Which of the 14 crystals that contain aluminium has a formation energy of -0.7462 eV/atom, to within 0.0300 eV/atom? The formation energy is calculated for one candidate at a time with PET-MAD-S 1.6 in UPET.

The mean nearest-neighbour distance of each candidate is known from earlier calculations and is listed below.

| candidate | structure | mean nearest-neighbour distance (Å) |
|---|---|---|
| Al3Ga3Sb5As | P3m1 | 2.6090 |
| Al10Sb5As4P | P1 | 2.5049 |
| Al6SbAs2P3 | Pm | 2.4145 |
| TaAlN | P4/nmm | 2.3523 |
| ScAl2InN4 | R-3m | 2.1214 |
| AlGa2In3Sb6 | Cm | 2.7059 |
| Al2Ga2InP5 | Imm2 | 2.3879 |
| BaAlSn | P-6m2 | 3.0371 |
| AlPt | P2_13 | 2.6058 |
| Al3GaSbAs3 | Pm | 2.4875 |
| AlGa2SbN2 | I-4m2 | 2.1102 |
| LaAlHg2 | Heusler | 3.1489 |
| InAlN2 | R3m | 1.9522 |
| Al2CuPd | P-3m1 | 2.5070 |

The choice of candidate is guided by earlier results for crystals that contain aluminium: in these, the mean nearest-neighbour distance and formation energy mostly rise together, so a larger mean nearest-neighbour distance points to a higher formation energy. The calculation for ScAl2InN4, the first candidate, yields a formation energy of -1.1880 eV/atom. Too low. The next choice is Al3Ga3Sb5As, whose mean nearest-neighbour distance of 2.6090 Å is larger, and it yields -0.2717 eV/atom. Linear estimate for the mean nearest-neighbour distance at the target: about 2.3565 Å. Nearest remaining candidate: TaAlN, at 2.3523 Å, giving -0.7321 eV/atom. With -0.7321 eV/atom, TaAlN is within tolerance of the target. In total, three runs were needed.